## Finding the biaxial strain in the (100) plane that gives ZnCoSiO4 (Imma) a chosen density

The aim here is a density of 5.320 g/cm³ for ZnCoSiO4 (Imma), to within 0.010 g/cm³, by adjusting the biaxial strain in the (100) plane. Each trial is a calculation with rigid-ion Morse in LAMMPS. It helps to keep in mind that the calculations cover just -2, -1, 0, +1 and +2 %, and nothing beyond these settings.

At 0 %, the starting point, the result is 5.193 g/cm³. The value so far is too low. Since stretching a crystal usually lowers its density, the next setting to try is -1 %, on the side this points to. It gives 5.260 g/cm³. Following a straight line through the latest two runs leads to roughly -1.9 %. At -2 %, the closest setting, the value is 5.324 g/cm³. This is close enough to the target of 5.320 g/cm³, so the search stops after three runs.